Finding the pressure that gives SrHfSb6 (Cm) a chosen mean nearest-neighbour distance

We look for the pressure at which the mean nearest-neighbour distance of SrHfSb6 (Cm) reaches 3.0005 Å within 0.0004 Å, and answer this with RPBE calculations in SIESTA. The available settings are 0, 1.5, 3 and 6 GPa, and no others.

We start at 0 GPa and obtain 3.0096 Å.

The current result is too high. It is known that pressure usually brings the atoms closer together. The search accordingly steps to 3 GPa, where the value becomes 3.0061 Å.

The last step goes the right way but not far enough, so we continue to 6 GPa and obtain 3.0007 Å.

This lies within the tolerance of the target, so the search ends.